### Finding the biaxial strain in the (001) plane that gives VPO4 (Cmcm) a specified volume per atom

This problem asks for the biaxial strain in the (001) plane that brings the volume per atom of VPO4 (Cmcm) to 10.39 Å³, within 0.01 Å³. Each run is a PBEsol calculation in VASP 6.6.1. The settings for which runs can be made are limited to -2.25, -1.5, -0.75 and 0 %. Values between or beyond these cannot be calculated.

Starting at 0 %, the calculation gives 10.64 Å³. The current value is too high. It is known that stretching a crystal usually gives it more volume, so the search continues with -1.5 %, which yields 10.48 Å³. Drawing a straight line through the last two points puts the target near -2.34 %. The next run is therefore made at -2.25 %, the nearest available setting, and gives 10.39 Å³. With 10.39 Å³ at -2.25 %, the target of 10.39 Å³ is met. In total, three runs were needed.